We look for a work function of 3.64 eV, within 0.03 eV, among 13 films that contain germanium. Each candidate is calculated separately. The method is PBE, the program Quantum ESPRESSO 7.5.

Earlier calculations give the mean nearest-neighbour distance of each candidate. The table below lists them.

```
candidate,crystal structure,film,mean nearest-neighbour distance (Å)
Pt2SiGe(100),Pmma,7.5 Å,2.471
Nb2GeSe(100),Imm2,5.2 Å,2.573
WSiGe(010),–,"8 Å, Ge at the surface",2.591
MnNi2Ge(110),Heusler,8.2 Å,2.471
GePb(110),zinc blende,9.1 Å,2.782
BeGeAsP(11-20),R3m,5.7 Å,2.231
Mo3Si4Ge2(001),C2/m,18.6 Å,2.590
CoAuGe2(100),Pmn2_1,3.6 Å,2.357
WMoSi2GeSn(100),–,"8 Å, Sn at the surface",2.632
MoSiGe(110),I4mm,6.9 Å,2.579
Ti5Al3Ge2(110),–,"10 Å, Ge at the surface",2.804
PdW2Si2Ge(010),–,"8 Å, Pd at the surface",2.616
W3Si4Ge2(001),–,"12 Å, Ge at the surface",2.617
```

We choose the next candidate with a rule from earlier results. For films that contain germanium, the work function is mostly smaller when the mean nearest-neighbour distance is larger. We begin with Pt2SiGe(100) and obtain 4.86 eV. The value is above the target. Next comes Ti5Al3Ge2(110), whose mean nearest-neighbour distance is larger at 2.804 Å. The result is 3.66 eV. This is the crystal we want. It took two runs to find it.